Task: find the biaxial strain in the (001) plane at which AlIn5P6 (Pm) has a mean nearest-neighbour distance of 2.499 Å, give or take 0.002 Å. Each run uses PET-MAD-S 1.6+D3(BJ) in UPET 0.3.1. Bear in mind that the runs are limited to -2, -1, 0, +1 and +2 %.

A first calculation at 0 % gives 2.477 Å. The current value is too low. It is known that stretching a crystal usually moves its atoms apart. This points towards +1 %, which gives 2.489 Å.

A straight line through the last two runs reaches the target at about +1.8 %. The nearest setting available is +2 %. It gives 2.498 Å. The target is met, so the search finishes.